The aim of this search is the pressure that brings the volume per atom of SiO2 (P3_221) to 9.8 Å³ within 0.2 Å³. All runs use PBEsol in VASP. I have set up calculations at 0, 4, 8 and 16 GPa only. Settings between these values are not possible.

At 0 GPa I get 12.9 Å³. The value so far was too high. Since pressure lowers the volume per atom, I moved to 4 GPa, on the side this points to, and obtained 11.7 Å³. Fitting a line to the last two runs puts the target at about 10.3 GPa, so I went to 8 GPa as the nearest setting. It gives 10.9 Å³. Drawing a straight line through the last two results, I estimate the target at roughly 13.5 GPa. I ran the closest available setting, 16 GPa, and got 9.9 Å³. This meets the target within the tolerance, so I concluded the search after four runs.

Below is the full list of my runs up to this point, given in the order I ran them.

```
pressure (GPa)  volume per atom (Å³)
0                               12.9
4                               11.7
8                               10.9
16                               9.9
```